Which of 10 crystals of space group R3m that contain carbon has a minimum direct gap of 1.78 eV, within 0.10 eV? To find out, we calculate the minimum direct gap of one candidate after another with LAK in VASP. Before these calculations, all structures were relaxed with PBEsol.

The mean atomic mass of each candidate is already known and is listed in the following table.

| candidate | mean atomic mass (u) |
|---|---|
| SiC | 20 |
| Si4GeC5 | 25 |
| ZrSi4C5 | 26 |
| VGaC2 | 36 |
| GeSnCO | 55 |
| VTlC2 | 70 |
| VInGeC | 63 |
| VInC2 | 47 |
| VTlGeC | 85 |
| Si4SnC5 | 29 |

Earlier results for crystals of space group R3m that contain carbon show that those with a higher mean atomic mass mostly have a smaller minimum direct gap. This guides the choice of the next candidate.

For VInGeC, the first crystal calculated, the result is 0.89 eV. This is too low, so a crystal with a lower mean atomic mass is next: VInC2, whose mean atomic mass is 47 u. It gives 1.49 eV. A straight line through the last two results places the target at a mean atomic mass of about 39 u. The closest remaining candidate is VGaC2 (36 u), which gives 1.67 eV. Following a straight line through the last two results, the target should lie near a mean atomic mass of 29 u. The closest remaining candidate, Si4SnC5 at 29 u, gives 3.40 eV. Taken together, the results and the search rule indicate that the wanted crystal should have a mean atomic mass in the range from 29 u to 36 u. None of the untried candidates has a mean atomic mass in this range, so the search stops here. Of all crystals computed, VGaC2 came closest, with 1.67 eV.